Goal: find the pressure at which As4SeO (Pc) has a lattice parameter c of 3.722 Å within 0.003 Å, using r2SCAN+D3(BJ) calculations in VASP. Sampling is restricted to 0, 1, 2, 3 and 4 GPa, with nothing in between.

First run: 0 GPa, giving 3.753 Å.

So far the result is too high. Because pressure usually shortens the lattice parameters, the search turns to 2 GPa. The run there gives 3.724 Å. This falls within the tolerance, so the search for 3.722 Å ends with two runs.